**Search for a target work function among films that contain silicon**

The aim is to find, among 11 films that contain silicon, one with a work function of 2.97 eV to within 0.07 eV. Candidates are calculated one after another using r2SCAN in the unnamed code. For each candidate, the mean nearest-neighbour distance is known from earlier calculations and is given here.

```
candidate         crystal structure                     film  mean nearest-neighbour distance (Å)
IrRuSiGe(110)                  P4mm                    8.2 Å                               2.4997
BaSi2(10-11)                 P6/mmm                   11.6 Å                               2.7031
NiPtSi2(010)                 Pmc2_1                   11.5 Å                               2.3122
ThRh2Si2(100)                I4/mmm                    4.1 Å                               2.4382
Ni2Pd3PtSi3(010)               Amm2                   21.1 Å                               2.3466
LuRu2Si2(100)                I4/mmm                    4.2 Å                               2.4556
ScNbSi2(010)                 Pmc2_1                    5.2 Å                               2.5216
Hf3Si2(101)                  P4/mbm                    8.0 Å                               2.6051
CoIrSi2(100)                   P2_1                    9.2 Å                               2.2941
Hf2Si(100)                   I4/mcm                   13.0 Å                               2.6975
ZrTi2Ta3Si6(100)                  –  10 Å, Zr at the surface                               2.5827
```

For films that contain silicon, earlier results indicate that the work function is mostly smaller where the mean nearest-neighbour distance is larger. This trend guides the choice.

First in line is ThRh2Si2(100). Its calculated work function is 4.41 eV. The value is above the target. Moving to a larger mean nearest-neighbour distance, the search turns to BaSi2(10-11) (2.7031 Å), which gives 3.00 eV. Since its value falls within the tolerance, this crystal is the one sought.